Our aim was to find a candidate among 9 crystals of space group P4_2/mnm with a density within 0.2 g/cm³ of 3.4 g/cm³. The calculations were done one crystal at a time in VASP 6.6.1 with PBEsol.

We already have the mean atomic mass for all candidates. It is given in the following table.

```json
[
  {"candidate": "TiS2", "mean atomic mass (u)": 37},
  {"candidate": "PtO2", "mean atomic mass (u)": 76},
  {"candidate": "NiF2", "mean atomic mass (u)": 32},
  {"candidate": "InP", "mean atomic mass (u)": 73},
  {"candidate": "Ta2NiO6", "mean atomic mass (u)": 57},
  {"candidate": "Na3CuO3", "mean atomic mass (u)": 26},
  {"candidate": "HfNb2O6", "mean atomic mass (u)": 51},
  {"candidate": "LuCo4P2", "mean atomic mass (u)": 68},
  {"candidate": "LuNi4P2", "mean atomic mass (u)": 67}
]
```

Previous results for crystals of space group P4_2/mnm suggest that the mean atomic mass and the density tend to rise together: a higher mean atomic mass mostly means a higher density. We let this guide our choice.

First we calculated HfNb2O6: 7.1 g/cm³. This is too high, so next we tried a crystal with a lower mean atomic mass: Na3CuO3, whose mean atomic mass is 26 u. It gives 3.2 g/cm³. This matches 3.4 g/cm³ within the tolerance, so the search is over.